This section records a search for the biaxial strain in the (0001) plane at which the effective hole mass of CdGeO3 (R-3c) equals 2.00 mₑ to within 0.01 mₑ. All runs used WC in GPAW. The crystal structures come from an earlier relaxation with PBEsol. I can only run the calculation at the following settings: -2, -1, 0, +1 and +2 %.

I started at 0 %, which gives 1.94 mₑ. Since the result is too low and one run cannot show the direction, I ran a second calculation at −2 %. The result is 1.78 mₑ. A straight line through the two latest runs points to about +0.8 %. The nearest available setting is +1 %, where I obtained 2.00 mₑ. With this result the search is finished, after three runs in total.

The following table repeats each run described above, in the sequence in which it was made.

| strain (%) | hole mass (mₑ) |
|---|---|
| 0 | 1.94 |
| −2 | 1.78 |
| 1 | 2.00 |